Using PBE in VASP 6.6.1, candidates from 12 films with (11-20) faces are calculated one after another to find an ionisation energy of 4.912 eV, within 0.050 eV.

For each candidate, the band gap is already known from earlier calculations:

| candidate | crystal structure | film | band gap (eV) |
|---|---|---|---|
| Al2Ga2BiSb2P(11-20) | – | 9 Å, P at the surface | 0.597 |
| Al4Ga6Bi5Sb5(11-20) | – | 9 Å, Bi at the surface | 0.527 |
| Al5Ga3B2N10(11-20) | – | 8 Å, B at the surface | 2.093 |
| Al3In2SbAs4(11-20) | R3m | 6.4 Å | 0.419 |
| AlBPN(11-20) | P3m1 | 7.9 Å | 1.699 |
| Ga2AsN(11-20) | R3m | 5.4 Å | 0.334 |
| AlInCu2O4(11-20) | P-3m1 | 6.2 Å | 0.481 |
| Cd3TeSe2(11-20) | P3m1 | 4.5 Å | 1.889 |
| GaAlN2(11-20) | R3m | 9.5 Å | 1.929 |
| Ga2O3(11-20) | R-3 | 10.2 Å | 1.989 |
| AlGa4Sb5(11-20) | R3m | 8.8 Å | 0.610 |
| CdHgS2(11-20) | R3m | 6.3 Å | 1.296 |

The choice draws on earlier results for films with (11-20) faces: those with a larger band gap mostly show a higher ionisation energy.

The search opens with Al3In2SbAs4(11-20), which gives 5.101 eV. Too high. Next comes Ga2AsN(11-20), whose band gap is smaller, at 0.334 eV, and its result is 4.922 eV. That value lies close enough to 4.912 eV, and this crystal ends the search after two runs.